At which pressure does the minimum direct gap of BaCaCl2F2 (R-3m) come to 7.526 eV, within 0.010 eV? Calculations with GLLB-SC in GPAW 26.7.0 answer this. Before these calculations, the crystal structures had been relaxed with PBE. The data set covers 0, 1, 2 and 4 GPa and no intermediate settings.

Starting at 2 GPa gives a value of 7.432 eV. At this point the value is too low. To find out which way to go, a run at 1 GPa is added, and it gives 7.487 eV. The last two runs, joined by a straight line, point to about 0.3 GPa. The nearest setting available is 0 GPa, and it gives 7.521 eV. That result is close enough to 7.526 eV, and the search stops after three runs.